Finding the biaxial strain in the (0001) plane that gives YBe2N2Cl (P-6m2) a set mean nearest-neighbour distance

For YBe2N2Cl (P-6m2), the biaxial strain in the (0001) plane that gives a mean nearest-neighbour distance of 2.0223 Å, within 0.0020 Å, is sought with PBE calculations in Quantum ESPRESSO. Only the settings -1.6, -0.8, 0, +0.8 and +1.6 % are available for runs.

Starting at -0.8 % gives 2.0017 Å. Because stretching a crystal usually moves its atoms apart, a value that is too low points to +0.8 %. That setting gives 2.0229 Å. That meets the target of 2.0223 Å within tolerance. The search stops here, after two runs.